Among 12 crystals of space group Imm2, find one with a bulk modulus of 97.82 GPa to within 9.00 GPa. Each candidate needs its own PET-OMAD-S calculation in UPET. We start from known values. Earlier calculations give the mean nearest-neighbour distance listed here for each candidate.

| candidate | mean nearest-neighbour distance (Å) |
|---|---|
| AlGa2SbAs2 | 2.50 |
| AlB4Sb3As2 | 2.18 |
| Al3AsPN | 2.18 |
| Al2InSbAs2 | 2.52 |
| HfMoAs2 | 2.58 |
| Al2InAs3 | 2.48 |
| Cd4HgTe3Se2 | 2.73 |
| B3PN2 | 1.64 |
| Ta4NbWC2N4 | 2.08 |
| AlIn6BP6N2 | 2.16 |
| Si7Ge3 | 2.36 |
| AlGaInSb3 | 2.69 |

We use a rule from earlier results for crystals of space group Imm2. A larger mean nearest-neighbour distance usually comes with a lower bulk modulus. This guides the choice.

We begin with Si7Ge3. It gives 81.10 GPa. The value falls short. We choose Al3AsPN next, since its mean nearest-neighbour distance, 2.18 Å, is smaller. It gives 100.30 GPa. So this crystal is the one sought. We stop here.